### Searching crystals that contain nitrogen for a chosen band gap

We look for a band gap of 0.438 eV, within 0.080 eV, among 11 crystals that contain nitrogen. Each candidate is calculated separately. The method is PBE, the unnamed program. Each candidate's mean atomic mass is known in advance. It is listed below.

\begin{tabular}{lrr}
\hline
candidate & structure & mean atomic mass (u) \\
\hline
Zr2NbMo3N6 & P3m1 & 53.9 \\
ZrHfN2 & P4/nmm & 74.4 \\
CaMg2N2 & P-3m1 & 23.3 \\
HfGe5N8 & Pm & 46.7 \\
YInN2 & I4/mmm & 57.9 \\
Ti4SN4O & Cm & 29.6 \\
TiTaN2 & Pmm2 & 64.2 \\
MgSiN2 & P3m1 & 20.1 \\
In3BN4 & Cmc2\_1 & 51.4 \\
Hf3Si3N8 & P-6 & 52.3 \\
ZrWN2 & P-3m1 & 75.8 \\
\hline
\end{tabular}

Among crystals that contain nitrogen, a higher mean atomic mass mostly goes with a smaller band gap. Earlier results show this. It guides our choice.

1. First we calculate CaMg2N2. Its band gap is 2.015 eV.
2. The value is above the target. Next comes Zr2NbMo3N6, whose mean atomic mass is higher at 53.9 u. The result is 0.000 eV.
3. The straight line through the last two results reaches the target at a mean atomic mass of about 47.2 u, and HfGe5N8 (46.7 u) is closest among those left. It gives 1.529 eV.
4. Linear estimate puts the mean atomic mass at about 51.8 u, so In3BN4 (51.4 u) is next. It gives 0.219 eV.

This search finds no crystal. The results so far suggest a mean atomic mass between 46.7 u and 51.4 u. The rule of the search suggests the same. But no candidate left to try lies in that range. Of all results, In3BN4 came closest, at 0.219 eV.